At which strain along [001] under uniaxial stress does the birefringence of BaZrO3 (cubic perovskite) come to 0.009, within 0.001? This is determined here by calculations with PBEsol, carried out in VASP. Runs can be performed at -2, -1, 0, +1 and +2 %, and at no settings in between.

A first calculation at 0 % returns 0.000. The first value lies below the target, but with only one point the direction is unclear. A second run at +2 % gives -0.010. From the last two runs, a linear estimate puts the target at about −1.8 %. The closest setting available is −2 %, and there the result is 0.009. This meets the target of 0.009 within the tolerance, so the search stops after three runs.